Out of 10 films with (110) faces, I looked for one with an ionisation energy of 5.711 eV, within 0.100 eV. Each candidate was calculated in turn using r2SCAN+D4 in VASP. All structures had first been relaxed with r2SCAN, and these relaxed structures were then used for the calculations. The band gap of each candidate is already known from earlier calculations and is listed in the table below.

| candidate | crystal structure | film | band gap (eV) |
|---|---|---|---|
| SiO2(110) | rutile | 14.8 Å | 4.714 |
| NaHS(110) | P2_1/m | 8.7 Å | 3.925 |
| LaSO(110) | Cmce | 10.7 Å | 2.213 |
| ZnS(110) | zinc blende | 11.4 Å | 2.932 |
| KCl(110) | CsCl type | 10.6 Å | 5.094 |
| Ca2AuN(110) | Cmcm | 3.4 Å | 0.751 |
| HgCdTe2(110) | Pmc2_1 | 11.9 Å | 1.089 |
| RbBr(110) | rock salt | 9.9 Å | 4.478 |
| MgO(110) | rock salt | 10.4 Å | 2.664 |
| Li2SiO3(110) | Cmc2_1 | 13.7 Å | 5.118 |

Earlier results for films with (110) faces show that those with a larger band gap mostly have a higher ionisation energy, and this was used to guide the choice of candidates.

The first candidate is NaHS(110), and its ionisation energy comes out as 5.271 eV. The result falls short of the target, so RbBr(110) was chosen for its larger band gap (4.478 eV). It gives 5.721 eV. This lies close enough to the target of 5.711 eV, so the search ended with this crystal after two runs.